Calculations with PBE in VASP 6.6.1 are used to find the pressure that brings the lattice parameter c of Si2SnCO8 (C2) to 6.993 Å within 0.007 Å. Only the following settings can be evaluated: 0, 2, 4 and 6 GPa.

An initial run is made at 0 GPa and gives 7.128 Å. The value so far is too high. Since pressure usually shortens the lattice parameters, the next run uses 4 GPa, which gives 7.020 Å. The previous step moved toward the target without reaching it. A run further on, at 6 GPa, yields 6.989 Å. This is within the tolerance of the target, and the search ends.